## Matching a required volume per atom within crystals that contain sodium

Which of 14 crystals that contain sodium has a volume per atom of 23.59 Å³ within 0.60 Å³? Candidates are calculated one at a time with PBEsol in the unnamed plane-wave code.

The mean atomic mass of each candidate is already known and is listed below.

| candidate | structure | mean atomic mass (u) |
|---|---|---|
| Na9Pb4 | Cmcm | 79.7 |
| NaNbO3 | R3m | 32.8 |
| NaCoO2 | R-3m | 28.5 |
| Na3ClF2 | C2/m | 23.7 |
| Na4AgBr2F3 | Immm | 41.7 |
| Na4ZnHg3As4 | I-42m | 88.2 |
| NaYAg5Ir5 | Cmm2 | 134.4 |
| Na6WPbO8 | P2 | 41.1 |
| Na2F | CdI2 type | 21.7 |
| NaH3SeO5 | Cc | 18.5 |
| NaAuSe | P4/nmm | 99.6 |
| NaAuO | Cmme | 78.7 |
| NaHg2 | P6/mmm | 141.4 |
| NaSnP | P4/nmm | 57.6 |

The choice of candidate follows a trend seen in earlier results for crystals that contain sodium. There, a higher mean atomic mass mostly comes with a larger volume per atom. NaAuO is calculated first. Its volume per atom is 18.45 Å³. The last value is too low. Moving to a higher mean atomic mass, the next candidate is NaAuSe, with 99.6 u. It gives 20.93 Å³. A straight line through the last two results places the target at a mean atomic mass of about 122.0 u. Of the remaining candidates, NaYAg5Ir5 is nearest, at 134.4 u, and gives 18.30 Å³. The result for NaYAg5Ir5 moved away from the target, contrary to the rule of thumb. The mean atomic mass is therefore not the only factor. The search continues. Since the value falls short of the target, NaHg2 is chosen next for its higher mean atomic mass of 141.4 u. Result: 23.21 Å³. This crystal is the one sought. The search is complete.